Question: which of 10 crystals that contain gallium has a maximum zone-centre phonon frequency without LO shift of 372.7 cm⁻¹, within 20.0 cm⁻¹? The maximum zone-centre phonon frequency without LO shift is calculated for one candidate at a time with LDA in CP2K 2026.2.

Mean nearest-neighbour distance of each candidate, from earlier calculations:

```
candidate   structure  mean nearest-neighbour distance (Å)
AlGaIn2O6       P-6m2                                1.950
GaInTe2          R-3m                                2.956
Ga2InSbAs2       Imm2                                2.499
Ga4AsP3          Pmm2                                2.350
GaCdCu           Pmmm                                2.539
AlGaCu2O4       P-3m1                                1.865
GaInTeSe         P3m1                                2.612
Sc2GaN3         P-3m1                                2.168
Ga2SbP           R-3m                                2.611
Al2Ga       CdI2 type                                2.815
```

Among crystals that contain gallium, those with a larger mean nearest-neighbour distance have mostly had a lower maximum zone-centre phonon frequency without LO shift in earlier results. The choice follows this trend.

First run on GaCdCu: 246.7 cm⁻¹.

Being below the target, this result points to a crystal with a smaller mean nearest-neighbour distance. Ga4AsP3, whose mean nearest-neighbour distance is 2.350 Å, gives 383.6 cm⁻¹.

The target was 372.7 cm⁻¹, and this crystal meets it. Search stopped after two runs.